The lattice parameter a of Cs2Pb2I3Br3 (Pmmm) as a function of pressure

The aim was to find the pressure at which Cs2Pb2I3Br3 (Pmmm) has a lattice parameter a of 5.756 Å, to within 0.008 Å, using r2SCAN calculations in the unnamed plane-wave code. Calculations are available only at 0, 0.5, 1 and 2 GPa, so the answer is limited to these settings.

At 0 GPa, the starting point, the result is 5.918 Å. The value so far is too high, and since pressure usually shortens the lattice parameters, the next run moved to 0.5 GPa, which gave 5.872 Å. By a linear estimate from the last two results the target lies near 1.76 GPa, so the next run was at 2 GPa, the closest available, giving 5.758 Å. This is within the tolerance, which ends the search after three runs.